Among 13 mercury-doped crystals, I looked for one with a substitution energy of 1.59 eV (within 0.10 eV), calculating the candidates one after another with HSE06 in the unnamed code.

Earlier calculations already give the distance to the site's neighbours for every candidate, as listed here:

| candidate | crystal structure | defect | mean distance to neighbours (Å) |
|---|---|---|---|
| AlCu | C2/m | Hg-doped, cell of 30 atoms | 2.8118 |
| TaAl3 | I4/mmm | Hg-doped, cell of 36 atoms | 2.8629 |
| SrGa2Au2 | Cmme | Hg-doped, cell of 30 atoms | 2.8446 |
| Al2GaCo3 | P4/mmm | Hg-doped, cell of 24 atoms | 2.5688 |
| NbAl3 | I4/mmm | Hg-doped, cell of 36 atoms | 2.8580 |
| Mg2InPN4 | Pmn2_1 | Hg-doped, cell of 64 atoms | 2.3180 |
| ZnAg2I4 | Pmn2_1 | Hg-doped, cell of 28 atoms | 2.8234 |
| AlAgTe2 | I-42d | Hg-doped, cell of 32 atoms | 2.8090 |
| La2MgZn3Al4 | P-4m2 | Hg-doped, cell of 30 atoms | 2.6891 |
| Cu3AsS4 | Pmn2_1 | Hg-doped, cell of 32 atoms | 2.5579 |
| Al3Ni2 | P-3m1 | Hg-doped, cell of 30 atoms | 2.7409 |
| In2Pt | antifluorite | Hg-doped, cell of 24 atoms | 2.8230 |
| TiZnO3 | R-3 | Hg-doped, cell of 40 atoms | 2.3186 |

Since earlier results for mercury-doped crystals show that a larger distance to the site's neighbours mostly comes with a lower substitution energy, that relation is used to decide which candidate to try. The first candidate is Hg-doped In2Pt, and its substitution energy comes out at 0.73 eV. Being too low, this calls for a candidate with a distance to the site's neighbours that is smaller. Hg-doped La2MgZn3Al4, at 2.6891 Å, gives 0.21 eV. For Hg-doped La2MgZn3Al4 the value went the wrong way despite the rule of thumb, which shows that the distance to the site's neighbours alone does not decide the outcome. Even so, the search goes on. As the result lies below the target, the search continues with Hg-doped TiZnO3, where the distance to the site's neighbours is smaller at 2.3186 Å, and obtains 3.27 eV. The last two results, joined by a straight line, suggest a distance to the site's neighbours of about 2.5220 Å. That makes Hg-doped Cu3AsS4 the next choice, with 2.5579 Å, and it returns 1.57 eV. This crystal fits the requirement, so no further candidates need to be checked.